For 10 crystals of space group R3m that contain sulfur, the task is to find one whose formation energy equals -0.0835 eV/atom within 0.0200 eV/atom, by calculating the formation energy of single candidates in SIESTA 5.4.2 with LDA. For guidance, the mean atomic mass of every candidate, known in advance, is tabulated below.

```
candidate,mean atomic mass (u)
CrCdS2,57.1
Ga4TeSe2S,74.6
InBi2SbS6,84.7
InBi3S6,93.4
GeBi2Te2S2,115.7
Ga2SeS,62.6
In4TeSe2S,97.1
Al4TeSe2S,53.2
ReSeS,99.1
GeSnBi2S5,85.5
```

The choice of candidates is guided by earlier results for crystals of space group R3m that contain sulfur, in which a higher mean atomic mass mostly goes with a higher formation energy.

1. A first calculation for In4TeSe2S gave a formation energy of -0.4702 eV/atom.
2. Being below the target, the result points to a higher mean atomic mass. For GeBi2Te2S2 (mean atomic mass 115.7 u), the calculation gave -0.0863 eV/atom.

With this result inside the tolerance, the search among the crystals was concluded after two runs.